For CoNiSiGe (Pmm2), the aim is an in-plane stress of -4.275 GPa within 0.700 GPa, reached by varying the biaxial strain in the (010) plane. The runs use PBEsol in VASP 6.6.1. Calculations are available only at the settings -2.4, -1.2, +1.2 and +2.4 %.

The first run, at -2.4 %, gives -6.509 GPa.

It is known that more stretching needs more tensile stress. As the result so far is too low, the search moves to -1.2 %, where the value is -2.888 GPa.

Between the neighbouring settings -2.4 % and -1.2 % the result passes the target of -4.275 GPa, yet neither value is within the tolerance. The best available approximation is -1.2 %, which gives -2.888 GPa. Linear interpolation places the target at roughly -1.7 %.